Finding the biaxial strain in the (11-20) plane that gives CdPbSeS (R3m) the wanted volume per atom

The aim here is to find the biaxial strain in the (11-20) plane at which CdPbSeS (R3m) has a volume per atom of 24.09 Å³, within 0.03 Å³. The calculations use PET-OMAD-S in UPET. Keep in mind that results exist only at 0, +1, +2 and +3 %.

At 0 %, the first result is 23.84 Å³. So far the result is too low. We know that stretching a crystal usually gives it more volume, so the search moves to +1 %. That run gives 24.07 Å³. This is close enough to the target of 24.09 Å³, and the search ends after two runs.